# Search over biaxial strain in the (0001) plane for a given band gap in Li8HfO6 (R-3)

The aim is to find the biaxial strain in the (0001) plane at which the band gap of Li8HfO6 (R-3) comes to 5.209 eV, within 0.009 eV, using LDA calculations in GPAW. Before these calculations, all structures were relaxed with PBEsol. Calculations can be carried out only at the following settings: -1.5, 0, +1.5 and +3 %.

A first run at 0 % yields 5.340 eV.

The result lies above the target, but one run cannot tell which way to move. At +1.5 %, the second run gives 5.275 eV.

Drawing a straight line through the last two results points to about +3.0 %. At +3 %, the nearest setting available, the result is 5.205 eV.

The search is complete, since this value is within the tolerance.

The table below gives every run from this study in the order it was carried out.

```
strain (%)  band gap (eV)
0                   5.340
1.5                 5.275
3                   5.205
```